# Setting the density of AlTlAs2 (P4/mmm) by pressure

Calculations with PBEsol in GPAW were run to find the pressure that brings the density of AlTlAs2 (P4/mmm) to 7.998 g/cm³, within 0.030 g/cm³. Only the following settings are available for the runs: 0, 1.5, 3 and 4.5 GPa.

A first run at 0 GPa results in 7.412 g/cm³. Because pressure raises the density, a value that is too low calls for a move toward 1.5 GPa. The run there gives 7.639 g/cm³. The last two runs, joined by a straight line, point to about 3.9 GPa. Taking the nearest setting, 4.5 GPa, gives 8.006 g/cm³. That is close enough to 7.998 g/cm³, so the search stops after three runs.